Finding the biaxial strain in the (001) plane for a target mean nearest-neighbour distance in CsRb5Au2Ge8 (Pmm2)

At which biaxial strain in the (001) plane does the mean nearest-neighbour distance of CsRb5Au2Ge8 (Pmm2) reach 2.868 Å, within 0.002 Å? We answer this with PBEsol calculations in VASP 6.6.1. Runs are only possible at the settings -2.4, -1.6, -0.8 and 0 %.

We start at 0 % and obtain 2.892 Å. The current result is too high, and stretching a crystal usually moves its atoms apart. The search therefore moves to -0.8 % and obtains 2.883 Å. From a linear estimate the target lies at about -2.13 %. Running at the nearest setting, -2.4 %, yields 2.864 Å. Since -2.4 % and -0.8 % bracket the target, we try -1.6 %, between them, and get 2.874 Å. The closest result is 2.864 Å for -2.4 %, which is still outside the tolerance. Its neighbour setting gives a result on the other side of 2.868 Å, so the target lies between -2.4 % and -1.6 %. A straight line through both results crosses the target at about -2.08 %.